**Finding the biaxial strain in the (0001) plane that gives MgCdSiGeO6 (R3) a chosen mean nearest-neighbour distance**

The question here is at which biaxial strain in the (0001) plane the mean nearest-neighbour distance of MgCdSiGeO6 (R3) reaches 1.9173 Å, within 0.0010 Å. We answer it with MACE-MPA-0 calculations in MACE. The available settings are limited to 0, +0.75, +1.5 and +2.25 %.

The first calculation is done at 0 %. It comes out at 1.8940 Å. Our current value is too low, and stretching a crystal usually moves its atoms apart. The search therefore moves to +0.75 %, which gives 1.9013 Å. From a straight line through the previous two runs, the estimate is about +2.39 %. The next run is at +2.25 %, as near to it as we can get, giving 1.9166 Å. This lies within the tolerance around the target of 1.9173 Å, and the search stops after three runs.